To identify which of 8 crystals that contain aluminium reaches an effective electron mass of 0.46 mₑ, within 0.02 mₑ, the candidates are calculated in turn with PBE in CP2K. Structures relaxed previously with PBEsol were used for these calculations. For each candidate, the minimum direct gap from earlier calculations is shown in the table.

| candidate | structure | minimum direct gap (eV) |
|---|---|---|
| YAlO3 | R32 | 4.37 |
| Al2GaN3 | I4/mmm | 3.49 |
| Al2Ga6As7P | P3m1 | 0.67 |
| ScAlO3 | C2/m | 4.40 |
| AlGaSbP | Pm | 0.52 |
| AlGa2BN4 | Pm | 2.57 |
| AlIn5As2P4 | Cm | 0.66 |
| La2ScAlO6 | Fm-3m | 3.04 |

It is known from earlier results for crystals that contain aluminium that the effective electron mass is mostly larger when the minimum direct gap is larger. The search is directed accordingly.

An effective electron mass of 0.50 mₑ is obtained for the first candidate, YAlO3. The value lies above the target. The next candidate, Al2GaN3, has a smaller minimum direct gap (3.49 eV) and yields 0.46 mₑ. With this result, the search is concluded. This crystal meets the target.